Which of 14 crystals that contain titanium has a shear modulus of 94.4 GPa, within 4.0 GPa? The shear modulus is calculated for one candidate at a time with PET-OMat-S in UPET 0.3.1. From earlier calculations, the candidates have the following mean nearest-neighbour distances.

| candidate | mean nearest-neighbour distance (Å) |
|---|---|
| ZrHf3Ti4Si8 (Pm) | 2.54 |
| TiCo6Si3Ge3 (P3m1) | 2.39 |
| TiMoGe (P3m1) | 2.61 |
| TiAlCoW (Pmmm) | 2.61 |
| ZrTiGe2 (Pmma) | 2.72 |
| TiVCrN3 (P3m1) | 2.06 |
| Ti3Al8 (C2/m) | 2.73 |
| HfTiN2 (C2/m) | 2.16 |
| ZrTiMoN3 (P3m1) | 2.17 |
| ZrTiN (Pmn2_1) | 2.16 |
| Ti3WSi4 (Pm) | 2.48 |
| Ti3MoN2 (Pc) | 2.05 |
| Hf2TiNbSi4 (Pmmm) | 2.63 |
| HfTi2Nb3C6 (C2/m) | 2.20 |

Candidates are selected according to a trend among crystals that contain titanium: earlier results show that a larger mean nearest-neighbour distance mostly goes with a lower shear modulus. ZrTiN is taken first and gives 106.5 GPa. To lower the result, ZrTiMoN3, with a larger mean nearest-neighbour distance of 2.17 Å, is calculated next: 95.8 GPa. This crystal meets the criterion, and the search concludes after two runs.